Using UPET with PET-OMat-S, we search for the share of Al replaced by Sc at which the bulk modulus of Al4GaInN6 (Cm) equals 142.1 GPa within 0.2 GPa. The runs are restricted to 25, 50, 75 and 100 %, and no other settings can be used.

Starting at 25 %, we obtain 161.2 GPa.

At the extreme setting the value is too high. With no setting further out to try, the search has to continue on the opposite side, and 75 % is the next candidate. Its result is 142.1 GPa.

As this falls within the tolerance, we stop the search, having made two runs in total.